Tuning the density of states near the Fermi level of CoAuAs2 (P-3m1) by biaxial strain in the (10-10) plane

To find the biaxial strain in the (10-10) plane at which CoAuAs2 (P-3m1) has a density of states near the Fermi level of 0.75 states/eV per atom within 0.01 states/eV per atom, runs at several settings are calculated with PBE in CP2K 2026.2. Calculations are available only at -1.5, 0, +1.5 and +3 %.

The calculation at 0 %, the first in the series, gives 0.72 states/eV per atom.

The value is too low, and a single run does not tell which direction to take, so a second run follows at -1.5 %, giving 0.69 states/eV per atom.

Drawing a straight line through the last two results puts the target near +1.5 %. The run is made at +1.5 %, the nearest available setting, and gives 0.75 states/eV per atom.

That is close enough to the target of 0.75 states/eV per atom, and the search stops here.